Searching crystals that contain copper for a target band gap

Goal: among 10 crystals that contain copper, one with a band gap of 3.6 eV, within 0.1 eV. The band gap is calculated per candidate with M06-2X in VASP. The geometries used here come from earlier relaxations with r2SCAN.

The mean atomic mass of every candidate is already known and is listed below.

```
candidate,mean atomic mass (u)
Cu2HgSnTe4 (Fmm2),119.60
Al2CuAuS4 (I-4),55.34
In4CuAgAs2Te4 (C222),107.58
Ca2GaCuTe4 (I-42m),90.48
Cu2HgSnTe4 (C2),119.60
Cu2HgSnTe4 (Aem2),119.60
Cu2HgSnTe4 (Ama2),119.60
In2CuAsTe2 (I-4m2),103.88
Zn2GaCuTe4 (I-42m),96.80
Ga2CuAuS4 (I-4),66.03
```

Earlier results for crystals that contain copper show that those with a higher mean atomic mass mostly have a smaller band gap. This guides the choice of the next candidate.

The first candidate is Al2CuAuS4. Its band gap comes out as 5.3 eV. The value is too high. Zn2GaCuTe4, with a higher mean atomic mass of 96.80 u, comes next and gives 4.3 eV. This is too high, so the next candidate has a higher mean atomic mass: Cu2HgSnTe4 (Fmm2), with 119.60 u. It gives 2.9 eV. Drawing a straight line through the last two results gives a mean atomic mass of about 108.20 u for the target. Next, then, is In4CuAgAs2Te4 (107.58 u), with 3.0 eV. The value is too low. In2CuAsTe2, with a lower mean atomic mass of 103.88 u, comes next and gives 3.1 eV. This search ends after five runs with no match for the target of 3.6 eV. By the search rule, the mean atomic mass of the wanted crystal should lie between 96.80 u and 103.88 u. No candidate left on the list has a mean atomic mass there. The best result so far was that of In2CuAsTe2, at 3.1 eV.